We seek the share of Ag replaced by Li at which AgCl (rock salt) attains a Debye temperature of 375.48 K, within 30.00 K, using PBEsol calculations in VASP. Calculations are, however, available only at 0, 25, 50, 75 and 100 %, so the answer must be drawn from these settings alone.

A first calculation at 0 % produces 142.53 K.

50 % is taken next, because the first run, made at the outermost setting, returned a value that was too low and so left only one direction open. The value at 50 % is 226.03 K.

Continuing in the same direction to 100 %, one obtains 431.84 K.

A linear estimate from the last two points places the target near 86 %, so the next run is at 75 %, the closest setting available. It gives 295.97 K.

Thus no available setting reproduces the target of 375.48 K to within the tolerance. It lies between the values obtained for the adjacent settings 75 % and 100 %. The closer is 100 %, with 431.84 K, and interpolating in a straight line between the two gives about 90 %.

The calculations just described are summarised, run by run and in the order performed, in the following table.

```
share replaced (%)	elastic Debye temperature (K)
0	142.53
50	226.03
100	431.84
75	295.97
```